The task is to find, among 10 crystals of space group Pmm2 that contain selenium, a crystal with a minimum direct gap of 1.630 eV within 0.050 eV. We use HSE06@PBE in GPAW and treat the candidates one by one. All structures enter these calculations after a prior relaxation with r2SCAN. For every candidate the mean atomic mass is already known. The table gives it.

```
candidate     mean atomic mass (u)
Mg3HgSe2S2                   61.95
Mg2Cd2Te2SeS                 79.96
Cd4Te3Se                    113.93
Pb8Se5S3                    134.29
Cd3HgSe2S2                   94.99
MgCdHg2Se4                  106.72
Zn2Cd2Te2SeS                 90.23
Zn3HgTe2Se2                 101.23
Cd4TeSe2S                    95.91
Be3HgSe2S2                   56.21
```

The choice of the next candidate follows a trend seen in earlier results for crystals of space group Pmm2 that contain selenium: a higher mean atomic mass mostly comes with a smaller minimum direct gap.

The search starts with Cd3HgSe2S2. Its minimum direct gap is 1.124 eV. We are below the target and move to Mg2Cd2Te2SeS, whose mean atomic mass of 79.96 u is lower. This gives 1.839 eV. A straight line through the last two results puts the target at a mean atomic mass of about 84.35 u. Among the remaining candidates, Zn2Cd2Te2SeS comes nearest (90.23 u), and it gives 1.236 eV. This search does not reach its target of 1.630 eV. After three runs, the results and the guiding rule confine the mean atomic mass of the wanted crystal to values between 79.96 u and 90.23 u, a range that no untried candidate occupies. The value nearest to it is 1.839 eV, obtained for Mg2Cd2Te2SeS.